Search for a target volume per atom among crystals that contain titanium

The question is which of 12 crystals that contain titanium has a volume per atom within 0.200 Å³ of 12.996 Å³. PBEsol calculations in Quantum ESPRESSO are done for one candidate at a time. The following table gives the known mean atomic mass of every candidate.

| candidate | mean atomic mass (u) |
|---|---|
| TiNbRh4 (F-43m) | 92 |
| Ti3TaAl2C2 (P3m1) | 50 |
| HfTiSi4 (Amm2) | 56 |
| ZrTi2PdSi4 (Pmmm) | 51 |
| Ti2NbN3 (Immm) | 38 |
| TiCu2HgS4 (I-42m) | 63 |
| Ti5NbC2N2 (C2) | 38 |
| HfTi5C2N2 (C2) | 47 |
| BaSrTiSnO6 (Pmm2) | 49 |
| Ti5C2N3 (I4/mmm) | 31 |
| TiTaVC2 (R3m) | 61 |
| TiWCN (Cm) | 64 |

Among crystals that contain titanium, a higher mean atomic mass has mostly gone together with a larger volume per atom in earlier results, and the choice was made accordingly. TiCu2HgS4 is calculated first. Its volume per atom is 19.614 Å³. Because the result is too high, Ti5C2N3 is calculated next, as its mean atomic mass of 31 u is lower. It gives 9.516 Å³. The value is under the target. Next is Ti3TaAl2C2, whose mean atomic mass is higher, at 50 u. The result is 13.713 Å³. From the last two results, a linear estimate gives roughly 47 u for the mean atomic mass. The candidate left that comes nearest is HfTi5C2N2 (47 u). It gives 11.759 Å³. Because the result is too low, BaSrTiSnO6 is calculated next, as its mean atomic mass of 49 u is higher. It gives 13.059 Å³. Since the result agrees with 12.996 Å³, this crystal is the one that was looked for.